# Matching a wanted band gap among crystals of space group Cmc2_1

In this exercise we look among 8 crystals of space group Cmc2_1 for one with a band gap of 0.350 eV, within 0.010 eV. The band gap is calculated for one candidate at a time with r2SCAN+rVV10 in VASP 6.6.1.

The table below lists the formation energy of every candidate, taken from earlier calculations.

\begin{tabular}{lr}
\hline
candidate & formation energy (eV/atom) \\
\hline
Na2S3 & -0.88 \\
ScInTe3 & -0.92 \\
Na2Se2S & -0.79 \\
SiTe & -0.02 \\
GeSn3Se4 & -0.40 \\
SnTe & -0.26 \\
Sn4Te3S & -0.32 \\
Na2Se3 & -0.79 \\
\hline
\end{tabular}

Among crystals of space group Cmc2_1, earlier results show that the band gap is mostly smaller when the formation energy is higher, which gives us a sensible order in which to test the candidates.

1. The first candidate is Na2Se2S, and the calculation gives 0.992 eV.
2. Too high. A crystal with a higher formation energy should bring us closer, so we try SnTe with −0.26 eV/atom, which gives 0.355 eV.

This matches the target of 0.350 eV, so the search stops after two runs.